Calculations with PBEsol, performed in Quantum ESPRESSO, are used to determine the biaxial strain in the (110) plane at which GaAs (zinc blende) attains a volume per atom of 22.989 Å³, within 0.050 Å³. No settings other than -1, 0, +1 and +2 % are accessible to calculation.

A first calculation at 0 % gives a value of 22.672 Å³. At this stage the result was too low. It is known that stretching a crystal usually gives it more volume. Accordingly, the search moved to +1 %, where the calculated value was 23.007 Å³. This result lies within the tolerance, and the search ended. By interpolation between the calculated points, the setting for exactly 22.989 Å³ is about +0.95 %.